The aim is to find the pressure at which La2ScAlO6 (P4/mmm) has a mean nearest-neighbour distance of 2.0742 Å, to within 0.0010 Å. The runs use PBE in VASP. Only a fixed set of settings can be run here: 0, 2, 4 and 8 GPa.

Run one is at 0 GPa and yields 2.0890 Å. So far the result is too high. We know that pressure usually brings the atoms closer together. That points to 2 GPa, which gives 2.0816 Å. A linear estimate from the last two points puts the target near 4.0 GPa. We run the closest available setting, 4 GPa, and get 2.0746 Å. That is within the tolerance, so the search stops here.